Calculations with optB88-vdW in VASP were used to find the strain along [0001] under uniaxial stress at which GaN (wurtzite) has a uniaxial stress of 5.00 GPa, within 0.50 GPa. Calculations are restricted to the settings -1.6, -0.8, +0.8 and +1.6 %, and no others can be run.

First, a run at −0.8 % was made, giving −2.69 GPa. So far the value is too low. The next setting, +1.6 %, was picked on the side indicated by the fact that more stretching needs more tensile stress, and it gave 5.32 GPa. This agrees with the target of 5.00 GPa within the tolerance. In total, two runs were made. An interpolation between the runs places exactly 5.00 GPa at about +1.504 %.